Goal: find a crystal among 16 crystals of space group Cm with a Young's modulus of 274 GPa ± 10 GPa. Each candidate gets its own MACE-MPA-0 run in MACE. For each candidate, the volume per atom from earlier calculations is as follows.

```json
[
  {"candidate": "Zn3CdHg2Se3S3", "volume per atom (Å³)": 25.04},
  {"candidate": "Na2Mg2SbP", "volume per atom (Å³)": 29.23},
  {"candidate": "ZnCdHg2S4", "volume per atom (Å³)": 25.00},
  {"candidate": "CoNiPd2", "volume per atom (Å³)": 13.36},
  {"candidate": "Mg3Cd3Se4S2", "volume per atom (Å³)": 27.41},
  {"candidate": "Ga3B3AsN5", "volume per atom (Å³)": 11.64},
  {"candidate": "TaNb4VC2N4", "volume per atom (Å³)": 10.83},
  {"candidate": "Sc2Nb2AlGa3Sb4", "volume per atom (Å³)": 20.03},
  {"candidate": "Nb4AsP3", "volume per atom (Å³)": 15.99},
  {"candidate": "W2MoSi5Ge", "volume per atom (Å³)": 13.80},
  {"candidate": "AlGa4BP6", "volume per atom (Å³)": 19.31},
  {"candidate": "AlGaInN3", "volume per atom (Å³)": 12.59},
  {"candidate": "In6PN5", "volume per atom (Å³)": 17.51},
  {"candidate": "KZrTiSnO6", "volume per atom (Å³)": 20.98},
  {"candidate": "Al3GaIn2N6", "volume per atom (Å³)": 12.40},
  {"candidate": "Na4SiGeO6", "volume per atom (Å³)": 13.92}
]
```

The choice leans on earlier results for crystals of space group Cm, where a larger volume per atom has mostly meant a lower Young's modulus.

Candidate 1 is Mg3Cd3Se4S2, with a Young's modulus of 42 GPa.

That's too low, so next is a crystal with a smaller volume per atom: Nb4AsP3, at 15.99 Å³. It gives 268 GPa.

This result fits, so this crystal is the answer and the search ends.